# Mean nearest-neighbour distance of TaNb2N3 (Amm2) as a function of thickness of a film with (010) faces

At which thickness of a film with (010) faces does the mean nearest-neighbour distance of TaNb2N3 (Amm2) reach 2.1134 Å, within 0.0020 Å? Calculations with MACE-MPA-0 in MACE 0.3.16 answer this. Runs are possible only at 4.4, 5.9, 7.3 and 8.8 Å.

The first run, at 4.4 Å, gives 2.1026 Å.

The first run sat at the edge of the available settings. Its value came out too low. All remaining candidates lie on one side, and 7.3 Å is next. It yields 2.1418 Å.

The target is bracketed by the runs at 4.4 Å and 7.3 Å. We run at 5.9 Å in between and get 2.1126 Å.

The tolerance is met, so the search ends. It took three runs in total.